### Which of the crystals of space group I-4 had the estimated Vickers hardness we wanted

Here the task was to find, among 9 crystals of space group I-4, a crystal with an estimated Vickers hardness of 15.22 GPa (tolerance 0.40 GPa). We worked through them one by one with MACE-MPA-0 calculations in MACE. The table below gave the volume per atom for every candidate, taken from earlier calculations.

\begin{tabular}{lr}
\hline
candidate & volume per atom (Å³) \\
\hline
Si4SnC5 & 11.5 \\
In5SbP4 & 28.2 \\
AlGa4P5 & 20.9 \\
Ga4InP5 & 22.0 \\
Al4Sb2AsP & 25.4 \\
Ga4InSb5 & 31.0 \\
Al5SbP4 & 22.2 \\
AlGa4As5 & 23.6 \\
AlGa4Sb5 & 29.8 \\
\hline
\end{tabular}

The choice was guided by earlier results for crystals of space group I-4, where those with a larger volume per atom mostly had a lower estimated Vickers hardness.

We picked AlGa4As5 to start with, and it came out at 5.10 GPa.

That was too low, so the next crystal had a smaller volume per atom. It was AlGa4P5, with 20.9 Å³, and it gave 6.31 GPa.

To bring the value up, the next pick had a smaller volume per atom. It was Si4SnC5, whose volume per atom was 11.5 Å³, and the result was 20.23 GPa.

Here is how this one ended. We were aiming for 15.22 GPa, and by then the results and the search rule had narrowed the volume per atom to the range from 11.5 Å³ to 20.9 Å³. None of the candidates still untried fell inside it, so the search stopped. The closest value came from Si4SnC5, with 20.23 GPa.